**Search among crystals that contain nitrogen for a target refractive index**

Goal: among 11 crystals that contain nitrogen, a crystal with a refractive index of 2.556 (within 0.030). Each candidate was run singly with LDA in VASP. Before these runs, the structures had been relaxed using r2SCAN.

Earlier calculations had given the band gap for every candidate. These values are listed below.

| candidate | structure | band gap (eV) |
|---|---|---|
| MgZn2C3N6 | C2/m | 2.3 |
| B2PN | R3m | 0.3 |
| SiC2N4 | Pn-3m | 4.2 |
| CdCN2 | R-3m | 2.2 |
| Mg3N2 | R-3c | 1.4 |
| AgPN2 | I-42d | 1.9 |
| CuBC4N4 | P-43m | 3.3 |
| HfZnGa2N4 | I-42m | 2.2 |
| Si3N4 | P6_3/m | 4.2 |
| Ag2AsPN4 | I-4 | 1.3 |
| Mg2ZnC3N6 | C2/m | 2.8 |

Previous results for crystals that contain nitrogen had shown that the refractive index was mostly lower where the band gap was larger. This was used to pick candidates.

The first crystal calculated was Si3N4, with a result of 2.064. Since the value was too low, the next candidate needed a smaller band gap. Mg2ZnC3N6, at 2.8 eV, was run and gave 1.960. Against the rule of thumb, the value for Mg2ZnC3N6 moved further from the target. So the band gap was not the only factor, and the search continued. Result too low. Moved to a smaller band gap with Ag2AsPN4 (1.3 eV): 2.576. That matched the target of 2.556 within the tolerance, and the search among crystals stopped here.